So, for GaB3As2N2 (Pmm2): which pressure brings its volume per atom to 13.47 Å³, to within 0.08 Å³? We'll work it out with rVV10, using the unnamed code. Keep in mind that the choices are 0, 2, 4 and 6 GPa. We can't do a run at any other setting.

First try: 0 GPa, which gives 14.69 Å³.

The value so far is too high, and we know that pressure lowers the volume per atom. That points us to 4 GPa, which gives 13.42 Å³.

This is close enough to 13.47 Å³, within the tolerance, so the search is done after two runs.